The density of Ga3AlN4 (P3m1) is to be brought to 5.36 g/cm³, within 0.01 g/cm³, by adjusting the strain along [0001] under uniaxial stress. Each setting is calculated with LAK using VASP 6.6.1. Calculations are available only at the following settings: -1.6, 0, +0.8 and +1.6 %.

The first setting tried is 0 %, and the value there is 5.30 g/cm³. Because stretching a crystal usually lowers its density, a value that is too low points the search towards −1.6 %, where the result is 5.35 g/cm³. The search ends at −1.6 %, where the value of 5.35 g/cm³ meets the target of 5.36 g/cm³.